The aim here is to find the biaxial strain in the (001) plane at which Ga2AsP (Pmn2_1) has a mean nearest-neighbour distance of 2.3840 Å, to within 0.0010 Å, using PBEsol in Quantum ESPRESSO. The choice is restricted to the settings -1, 0, +1 and +2 %, since runs are possible at these values only.

At 0 %, the starting point, the result is 2.3752 Å. So far the value is too low. Since stretching a crystal usually moves its atoms apart, the next run moves to the side that this points to, with +1 %, and gives 2.3836 Å. Since this lies within the tolerance, no further runs are needed.